The aim is to determine the biaxial strain in the (010) plane for which LiFePd2O4 (C2/m) attains a density of 6.78 g/cm³, within a tolerance of 0.01 g/cm³. The calculations are carried out in SIESTA 5.4.2 with PBEsol. Calculations are available only at the following settings: 0, +1, +2 and +3 %.

A first calculation at +3 % returns 6.69 g/cm³. So far the result is too low. It is known that stretching a crystal usually lowers its density. The search therefore moves to +1 %, which yields 6.87 g/cm³. Linear estimation from the two latest results suggests a setting of about +2.0 %. The nearest one available, +2 %, returns 6.78 g/cm³. The deviation from the target is within the tolerance, and the search stops here.